Among 16 crystals that contain indium, I wanted to find one with a minimum direct gap of 1.6 eV, allowing 0.1 eV. Rather than calculating all of them, I computed the minimum direct gap with r2SCAN+rVV10 in VASP 6.6.1 for one candidate after another.

The following table summarises the formation energy of each candidate, taken from calculations carried out earlier.

```
candidate	formation energy (eV/atom)
InB3N4 (Imm2)	-0.23
GaInN2 (P3m1)	-0.38
YSc4InN6 (Cm)	-1.84
GaInS2 (R3m)	-0.74
InCl (Cmcm)	-0.99
InBP2 (P-4m2)	-0.02
InGe2SbTe5 (P3m1)	-0.15
In2O3 (R-3c)	-1.92
In8TeSe6S (P3m1)	-0.62
GaIn2N3 (Cmcm)	-0.17
GaInSe3 (R3m)	-0.67
Sc3Al2InN6 (C2)	-1.55
InB2PN2 (Amm2)	-0.08
AlIn2SbAs2 (Imm2)	-0.32
LiInTe2 (P3m1)	-0.65
InAlSb2 (P3m1)	-0.19
```

To choose among the candidates, I rely on a trend seen in earlier results for crystals that contain indium: where the formation energy is higher, the minimum direct gap is mostly smaller.

For GaIn2N3, the first candidate, I obtain 0.5 eV.

As the value is too low, I went on to Sc3Al2InN6, whose formation energy of -1.55 eV/atom is lower. The calculation gives 2.2 eV.

The straight line through the previous two points meets the target at a formation energy near -1.06 eV/atom. I chose InCl, at -0.99 eV/atom, as the nearest remaining candidate and found 1.3 eV.

The search therefore ends without a match. Taken together with the rule I followed in choosing candidates, the results so far place the wanted crystal at a formation energy between -1.55 eV/atom and -0.99 eV/atom, yet none of the candidates I have not tried falls in that interval. The nearest result came from InCl, at 1.3 eV.